Goal: a band gap of 3.1 eV, with a tolerance of 0.1 eV. Candidates: 9 crystals of space group Pc. Method: WC in GPAW 26.7.0, one crystal per run. All crystals were relaxed with PBEsol first. The mean atomic mass is already known for every candidate:

| candidate | mean atomic mass (u) |
|---|---|
| Li2Ga2S3O | 33 |
| HfWN2O2 | 70 |
| ZnPdP4 | 49 |
| Si6GeSn4C | 61 |
| HfTiSe4 | 90 |
| Li2Ga2SO3 | 29 |
| Zn2SiGeN4 | 36 |
| Mg2SiGeN4 | 26 |
| Mg2SiSnN4 | 31 |

The choice rests on earlier results for crystals of space group Pc. There, the band gap is mostly smaller where the mean atomic mass is higher. First up: Li2Ga2S3O. Result: 2.9 eV. The last result is below the target, so the search moves to a lower mean atomic mass. Li2Ga2SO3, with 29 u, gives 3.0 eV. With this result, the crystal sought is identified.